## Selection of a candidate from films with (110) faces on the basis of ionisation energy

This section describes a search among 13 films with (110) faces for an ionisation energy of 7.901 eV (tolerance 0.200 eV). Candidates were calculated sequentially with PBE in VASP. The crystal structures had previously been relaxed with r2SCAN.

The table below gives the band gap of each candidate, taken from earlier calculations.

| candidate | crystal structure | film | band gap (eV) |
|---|---|---|---|
| SnPbO3(110) | Cmcm | 12.4 Å | 1.773 |
| Cs2NaInCl6(110) | Fm-3m | 14.8 Å | 2.901 |
| TiO2(110) | P4_2/mnm | 13.0 Å | 2.101 |
| LiCl(110) | rock salt | 3.6 Å | 5.247 |
| SiO2(110) | C222_1 | 13.0 Å | 1.803 |
| InN(110) | zinc blende | 7.1 Å | 0.613 |
| GeO2(110) | rutile | 6.3 Å | 2.054 |
| K2O(110) | antifluorite | 11.2 Å | 1.073 |
| GaCuS2(110) | I-42d | 11.3 Å | 1.389 |
| ZrSiO4(110) | I4_1/amd | 9.4 Å | 4.236 |
| AlCuS2(110) | I-42d | 5.6 Å | 1.143 |
| YN(110) | rock salt | 6.9 Å | 0.951 |
| InAs(110) | zinc blende | 8.6 Å | 0.847 |

Previous results for films with (110) faces show a general tendency for the ionisation energy to be higher when the band gap is larger, and candidates were chosen with this in mind.

The first calculation, for TiO2(110), yields an ionisation energy of 7.319 eV.

This is too low, so a crystal with a larger band gap was chosen next: ZrSiO4(110), with a band gap of 4.236 eV. It gives 7.766 eV.

The calculation for ZrSiO4(110) yields 7.766 eV, satisfying the target. This concluded the search after two runs.